## Finding the pressure that gives Ba2ZnWO6 (Fm-3m) its desired band gap

The aim here is to find the pressure at which Ba2ZnWO6 (Fm-3m) attains a band gap of 2.918 eV, to within 0.005 eV. The answer comes from calculations with PBEsol, run in VASP 6.6.1. Calculations are available only at the following settings: 0, 2, 4 and 8 GPa.

The search begins at 0 GPa, where the result is 2.941 eV. Since the first run already used an extreme setting and its result came out too high, there was no choice about the direction of the next step. That step was 2 GPa, with a result of 2.915 eV. This meets the target within the tolerance, and two runs were needed in all.